# Finding a crystal with a given transverse speed of sound among crystals of space group P4/nmm that contain nitrogen

We have 11 crystals of space group P4/nmm that contain nitrogen. We want one with a transverse speed of sound of 2.2 km/s, give or take 0.1 km/s. Each candidate is calculated separately with PBEsol in VASP.

Earlier calculations give the volume per atom of each candidate. The table below lists these values.

| candidate | volume per atom (Å³) |
|---|---|
| NbNO5 | 10.594 |
| TaVN | 11.376 |
| YScN2 | 12.846 |
| TaWN | 12.287 |
| SrZnNF | 14.013 |
| TaRuN | 11.792 |
| BaHfN2 | 17.453 |
| TiWN | 11.726 |
| TaNbN | 12.854 |
| HfTaN | 14.164 |
| ScInN2 | 11.904 |

We can use earlier results for crystals of space group P4/nmm that contain nitrogen. In these, a larger volume per atom usually comes with a lower transverse speed of sound. So the volume per atom helps us choose.

The first candidate is TaRuN. Its transverse speed of sound comes out as 3.5 km/s. The result is above what we want. We turn to HfTaN, which has a larger volume per atom of 14.164 Å³. Its calculation gives 2.4 km/s. The value lies above the target. The next candidate should have a larger volume per atom. BaHfN2 has 17.453 Å³, and it gives 2.3 km/s. So this crystal matches the target of 2.2 km/s. We can stop the search now.